The task is to find the share of Se replaced by S at which NbPSe (Immm) has a lattice parameter b of 12.3412 Å, give or take 0.0200 Å. We use PET-MAD-S 1.6 in UPET 0.3.1 and try one setting after another. Only 0, 25, 50, 75 and 100 % are available as settings for the runs, and any answer must be chosen from among them.

To get started, we calculate at 0 % and obtain 12.4482 Å. Since the first run sat at the edge of the available settings and its value was too high, all remaining candidates lie on one side. Of these, 25 % comes next, and it gives 12.3317 Å. This is close enough to 12.3412 Å to count as a match, so no further runs are needed. In total we made two runs.